Among 13 crystals that contain titanium, which one has a density of states near the Fermi level of 0.924 states/eV per atom to within 0.040 states/eV per atom? I find out by calculating candidates one by one with PBEsol, in VASP 6.6.1.

The mean nearest-neighbour distance of each candidate is known from earlier calculations and is listed below.

| candidate | structure | mean nearest-neighbour distance (Å) |
|---|---|---|
| LuTiAl2O6 | P4/mmm | 1.954 |
| TiWSN | P-6m2 | 2.210 |
| Ti5CN4 | R-3m | 2.106 |
| TiNbAl2Co4 | Pmm2 | 2.471 |
| TiNi2 | cubic Laves | 2.474 |
| TiNbCo2 | P4/mmm | 2.591 |
| ZrTiVN3 | I4mm | 2.054 |
| Zr2HfTiN4 | P2/m | 2.206 |
| ZrTiV2N4 | Pmm2 | 2.066 |
| TiAl2Ru3 | P-3m1 | 2.576 |
| TiTaCN | R3m | 2.150 |
| HfTiSiGe | Pmmm | 2.628 |
| TiVSi | half-Heusler | 2.567 |

In earlier results for crystals that contain titanium, crystals with a larger mean nearest-neighbour distance mostly had a higher density of states near the Fermi level. I rely on this when picking the next candidate.

Beginning with TiWSN, I get 0.561 states/eV per atom. The value falls short of the target. Next comes TiNbAl2Co4, with a larger mean nearest-neighbour distance of 2.471 Å, and it gives 0.934 states/eV per atom. This crystal meets the target of 0.924 states/eV per atom, so the search ends here.